Among 13 crystals that contain indium, one with a band gap of 1.5 eV (within 0.1 eV) is sought. Candidates are calculated one after the other with MS2 in GPAW 26.7.0. The crystal structures had been relaxed beforehand with PBEsol, a different method from the one used here.

The mean atomic mass is already known for every candidate and is listed below.

\begin{tabular}{lr}
\hline
candidate & mean atomic mass (u) \\
\hline
ScInO3 (R3) & 42 \\
VIn2PO8 (Amm2) & 37 \\
VInO4 (Cmcm) & 38 \\
GaIn2P3 (I-4m2) & 65 \\
In2AsP (R3m) & 84 \\
AlInO3 (R3c) & 38 \\
InAlN2 (P3m1) & 42 \\
LaScIn2O6 (R3) & 51 \\
InAlSb2 (Pmn2\_1) & 96 \\
AlGaIn2S6 (R3) & 52 \\
Al2Ga3InP6 (P-4m2) & 47 \\
AlIn3P4 (P3m1) & 62 \\
InN (WC type) & 64 \\
\hline
\end{tabular}

The choice was guided by a trend seen in earlier results for crystals that contain indium: a higher mean atomic mass mostly comes with a smaller band gap.

A first calculation for AlInO3 yields 2.8 eV. To bring the result down, AlIn3P4 was tried, having a higher mean atomic mass of 62 u. It gives 1.6 eV. This crystal is thus the one that was sought, found after two runs.